Calculations with r2SCAN, carried out in VASP 6.6.1, were used to determine the biaxial strain in the (0001) plane at which the volume per atom of ZrTiN2 (P-6m2) equals 10.950 Å³ within 0.030 Å³. The search is restricted to the computed settings, namely -1.5, -0.75, 0, +0.75 and +1.5 %.

At 0 %, the initial calculation yields 10.819 Å³. As stretching a crystal usually gives it more volume, and the value obtained so far was too low, the search continued with +1.5 %. The result was 11.087 Å³. On a straight line through the last two results, the target lies at approximately +0.73 %. At +0.75 %, the closest available setting, the value is 10.951 Å³. The search therefore ends, having required three runs in total.

All of the runs described in this section appear in the table below, ordered as they were performed.

```
strain (%)  volume per atom (Å³)
0                         10.819
1.5                       11.087
0.75                      10.951
```